The aim is to find, among 11 crystals that contain gallium, one with a transverse speed of sound of 1.9 km/s, within 0.1 km/s. Candidates are calculated one at a time with PET-OMAD-S+D3(BJ) in UPET 0.3.1.

The table lists the mean atomic mass of each candidate, which is already known.

```
candidate       structure  mean atomic mass (u)
ScGa2In3N6           C2/m                    51
GaAlP2                R3m                    40
YSc5GaN7               Cm                    34
GaIn2Sb2As           Imm2                   103
Ga4In4As7P             Pm                    81
GaInSb2              Ima2                   107
Al4GaInN6              Cm                    31
Al3GaIn2Sb2As4         C2                    77
GaInAs2            Pmn2_1                    84
YSc2GaN4             Cmmm                    38
ScAl2GaN4           P-42m                    28
```

The choice is guided by earlier results for crystals that contain gallium: those with a higher mean atomic mass mostly have a lower transverse speed of sound.

For the first candidate, Al3GaIn2Sb2As4, the result is 2.3 km/s. GaInAs2 follows, as its mean atomic mass of 84 u is higher and the last result was too high. The result is 2.3 km/s. Since the result is too high, GaIn2Sb2As is chosen for its higher mean atomic mass (103 u). It gives 1.9 km/s. That value lies within the tolerance, and the search among crystals ends here after three runs.